### Biaxial strain in its plane and the minimum direct gap of WTeSe (single layer)

We search for the biaxial strain in its plane that brings the minimum direct gap of WTeSe (single layer) to 1.359 eV within 0.020 eV, using PBE in Quantum ESPRESSO 7.5. The setup permits calculations at 0, +1, +2 and +3 % and at no other settings.

The search begins at +1 %, which gives 1.239 eV. Too low. Since one point does not fix the direction, a second run at +2 % follows and yields 1.137 eV. The linear estimate from the last two runs puts the target near −0.2 %. We run the closest setting, 0 %, and get 1.353 eV. This is close enough to 1.359 eV to meet the tolerance, so no further runs follow.

The following table collects all runs from this study in the order they were carried out.

```
strain (%)  minimum direct gap (eV)
1                             1.239
2                             1.137
0                             1.353
```